For BeO (P4_2/mnm), the minimum direct gap should be 5.38 eV, within 0.02 eV. Which thickness of a film with (110) faces gives this? PBEsol calculations in the unnamed code are used to find out. Runs are possible only at 4.9, 8.2, 11.4 and 14.7 Å.

First run: 14.7 Å. Result: 5.50 eV.

The first value was too high, and it came from an end setting. Only one direction is open. The next run uses 8.2 Å and gives 5.38 eV.

That is close enough. The search took two runs.